### Search among crystals of space group P4mm for a set Young's modulus

This entry records a search among 9 crystals of space group P4mm for one with a Young's modulus of 137.86 GPa, within 4.00 GPa. Candidates are calculated one after another with EAM, using LAMMPS 22 Jul 2025. For reference, the table below lists the volume per atom of every candidate from previous calculations.

\begin{tabular}{lr}
\hline
candidate & volume per atom (Å³) \\
\hline
FeNi3Pd2 & 12.5 \\
Ti4CoNiCu2 & 14.5 \\
Au5Pt3 & 16.3 \\
Co3Ni3Cu2 & 11.2 \\
Co3Cu3Pt2 & 11.9 \\
Co3Ni3Pt2 & 11.6 \\
Fe5Co6NiPt2 & 11.5 \\
Fe2Co3Pd3 & 12.7 \\
CoNi2Cu & 11.2 \\
\hline
\end{tabular}

Earlier results for crystals of space group P4mm show that those with a larger volume per atom mostly have a lower Young's modulus, which guides the choice of candidate.

The search starts with Co3Ni3Pt2, which gives 165.73 GPa.

Too high, so FeNi3Pd2 is chosen next for its larger volume per atom of 12.5 Å³. Its result is 136.34 GPa.

The search is complete after two runs, as this is the crystal sought.